The target is a formation energy of -0.132 eV/atom, with a tolerance of 0.020 eV/atom. There are 16 crystals that contain phosphorus to choose from. We calculate them one at a time, with PBEsol+D3(BJ) in SIESTA 5.4.2. We already know the volume per atom for every candidate from earlier calculations. Here they are.

| candidate | volume per atom (Å³) |
|---|---|
| In2PBr (Pmn2_1) | 25.4 |
| Al3As2P (Imm2) | 21.8 |
| AlInP2 (R3m) | 22.6 |
| Ga4Sb2AsP (Pm) | 24.5 |
| Ga4SbAsP2 (R3m) | 22.5 |
| In3P2N (P3m1) | 21.8 |
| Al2AsP (R3m) | 21.4 |
| AlIn5P6 (P3m1) | 24.3 |
| Al7Sb4P3 (Imm2) | 24.8 |
| Mg2SiPbP4 (I-4) | 23.1 |
| AlInSbP (P-4m2) | 26.6 |
| Zn2PBr (P3m1) | 22.5 |
| AlGa3P4 (P-43m) | 20.0 |
| In4SbAs2P (Amm2) | 28.7 |
| MgPbP2 (I-42d) | 25.9 |
| In7As3P4 (Cm) | 26.2 |

Earlier results for crystals that contain phosphorus show a trend. Those with a larger volume per atom mostly have a higher formation energy. We use this to guide our choice. The first candidate is AlInP2. Its formation energy comes out as -0.296 eV/atom. This falls short of the target. Next we look for a larger volume per atom. We take In2PBr, whose volume per atom is 25.4 Å³. It yields -0.325 eV/atom. Here the rule of thumb fails. In2PBr moved us away from the target. The volume per atom does not explain everything. We continue. We need a higher value, so we move to a larger volume per atom. In4SbAs2P has 28.7 Å³ and gives -0.085 eV/atom. The value lies above the target. The next candidate should have a smaller volume per atom. AlInSbP has 26.6 Å³, and it gives -0.104 eV/atom. The result is above what we want. We turn to In7As3P4, which has a smaller volume per atom of 26.2 Å³. Its calculation gives -0.132 eV/atom. This crystal is the one we wanted. The search ends after five runs.